For Li3As (Fm-3m), we look for the thickness of a film with (110) faces that gives a minimum direct gap of 0.954 eV (within 0.020 eV). Calculations with LDA in FLEUR will tell us. All structures had already been relaxed with PBE. The calculations here used those structures. We can only run the calculation at a fixed set of settings. These are 6.5, 10.8, 15.2 and 19.5 Å.

We start at 19.5 Å. The result is 1.159 eV. The first run sat at the edge of the available settings. Its result was too high, so every remaining candidate lies on one side. We try 15.2 Å and get 1.105 eV. We moved toward the target but stopped short. The next run is at 10.8 Å, further on. The result is 0.964 eV. This is within the tolerance, and the search ends. In total we made three runs.